**YSc2N3 (P4/mmm): finding the biaxial strain in the (100) plane that gives the wanted strain normal to the plane**

We want the strain normal to the plane of YSc2N3 (P4/mmm) to be -0.4 %, give or take 0.1 %. The setting we change is the biaxial strain in the (100) plane. Each run is a PBEsol calculation in VASP. Only a fixed set of settings can be run: -1.5, -0.75, +0.75 and +1.5 %.

First run: at +1.5 %, we get -0.7 %. The last value was too low. Since a crystal that is stretched in a plane usually gets thinner across it, the right move is toward +0.75 %. The result there is -0.4 %. Good, that is within the tolerance. No more runs are needed.